### Exercise: choosing among films that contain nitrogen by ionisation energy

Which of these 11 films that contain nitrogen reaches an ionisation energy of 2.977 eV, within 0.100 eV? Candidates are calculated singly with r2SCAN in VASP 6.6.1. Start from band gap, known for each candidate from earlier calculations.

```
candidate,crystal structure,film,band gap (eV)
YScN2(010),C2/m,14.9 Å,0.5
GaBN2(11-20),P3m1,8.6 Å,2.4
Sc3AlInN5(010),Imm2,6.7 Å,1.3
KSeCN(010),Pbcm,10.0 Å,4.3
KH2N(100),P4_2/ncm,7.4 Å,2.5
NaCNO(11-20),R3m,6.9 Å,5.2
ScIn2N3(100),Cmc2_1,16.0 Å,1.5
Si3As3N(0001),P6_3/m,5.7 Å,1.2
ScGaN2(11-20),P3m1,10.1 Å,2.3
SrZn2N2(11-20),P-3m1,3.6 Å,0.7
Sc2Ga3N5(110),–,"8 Å, Sc at the surface",0.9
```

Earlier results for films that contain nitrogen show that a larger band gap mostly goes with a higher ionisation energy. This guides the choice.

First, Si3As3N(0001). Its ionisation energy comes out as 5.561 eV.

Too high, so the next pick has a smaller band gap: YScN2(010), 0.5 eV, giving 3.043 eV.

Its value matches 2.977 eV within the tolerance, so this is the crystal looked for.